ZrSe2 (CdI2 type): setting the transverse strain by strain along [1-100] under uniaxial stress

The task: find the strain along [1-100] under uniaxial stress at which the transverse strain of ZrSe2 (CdI2 type) comes to -0.24 %, within 0.03 %. The runs use PBE+D3(BJ) in VASP. For this search, the available settings are -2, -1, +1 and +2 %. Values in between cannot be calculated.

The search begins at +1 %, with a result of -0.18 %. Here the result is too high. It is known that a crystal that is stretched in one direction usually shrinks across it. Following this, we try +2 %. It yields -0.35 %. So no available setting works. The neighbours +1 % and +2 % bracket -0.24 %, but both results fall outside the tolerance. +1 % is closest, with -0.18 %. A straight line through the two results meets the target at roughly +1.4 %.